# Locating the share of Al replaced by In at which ScAl3 (Cu3Au type) attains a target density of states near the Fermi level

For ScAl3 (Cu3Au type), we seek the share of Al replaced by In that yields a density of states near the Fermi level of 0.328 states/eV per atom to within 0.007 states/eV per atom, by means of PBEsol calculations in VASP. No settings other than 0, 33.3, 66.7, 83.3 and 100 % were included in the calculations.

An initial run at 83.3 % yields 0.441 states/eV per atom. The value so far is above the target. To establish the direction of change, a second run is made at 100 %, returning 0.461 states/eV per atom. Since the last step led away from the target, the search moves to the other side, at 33.3 %, where the value is 0.359 states/eV per atom. A straight line through the last two runs reaches the target at approximately 13 %. The nearest available setting, 0 %, gives 0.329 states/eV per atom. This value meets the target within the tolerance, and no further calculations are required.